### A crystal with a chosen elastic constant C44 among crystals that contain potassium

To find, among 11 crystals that contain potassium, the one with an elastic constant C44 of 25.3 GPa, within 2.0 GPa, I calculated the candidates one by one using PBEsol in the unnamed code.

Each candidate's formation energy was already available from earlier calculations, and the table below lists them.

```
candidate    structure  formation energy (eV/atom)
KSnSb           P6_3mc                      -0.331
KNaTa2O6        P4/mmm                      -2.710
K2MnCoF6        P4/mmm                      -2.321
KAsO2             R-3m                      -1.098
KMgScN2          P-4m2                      -0.859
KCrS2             R-3m                      -0.963
KLaHfO4         P4/nmm                      -3.129
KMnAgCl6          P312                      -1.062
Rb2KTaNb2O9       P3m1                      -2.596
KLaZrO4         P4/nmm                      -3.104
Rb2KNb3O9         P3m1                      -2.555
```

In earlier results for crystals that contain potassium, the ones with a higher formation energy mostly have a lower elastic constant C44, so I picked candidates with that in mind.

1. To begin with I took Rb2KTaNb2O9, which gave 28.8 GPa.
2. Being too high, the result pointed to a crystal with a higher formation energy. That was K2MnCoF6, at -2.321 eV/atom, with a result of 26.1 GPa.

This is therefore the crystal the search was meant to find, reached after two runs.